What biaxial strain in the (001) plane gives Fe2Ni3Pt3 (P4mm) the volume per atom we want?

At which biaxial strain in the (001) plane does the volume per atom of Fe2Ni3Pt3 (P4mm) reach 12.662 Å³, give or take 0.020 Å³? Calculations with PBEsol in VASP can answer that. Results can be obtained for -2, -1, 0, +1 and +2 % and nothing in between.

To begin with, a run at 0 % gives 12.571 Å³. The value so far is too low. Since stretching a crystal usually gives it more volume, the next setting to try is +2 %, which gives 12.734 Å³. The linear estimate from the last two runs is about +1.1 %. The nearest setting to that is +1 %, and the run there gives 12.657 Å³. This meets the target of 12.662 Å³ within the tolerance, so no further runs are needed. In all, the search took three runs.